At which share of Li replaced by Na does the volume per atom of Li2Se (antifluorite) come to 18.903 Å³, within 0.400 Å³? This was determined from PET-OMAD-S calculations in UPET. Within this study, runs can be made at 0, 12.5, 50, 87.5 and 100 % and at no other setting.

We started at 87.5 %, which gives 25.019 Å³. The value exceeds the target, and with a single run the direction is unknown. At 100 %, a second calculation gives 26.002 Å³. From a straight line through the two most recent points, the target lies at roughly 10 %. At 12.5 %, the closest setting available, we obtain 18.699 Å³. Since this result is within the tolerance, no further runs were needed. In total, the search took three runs.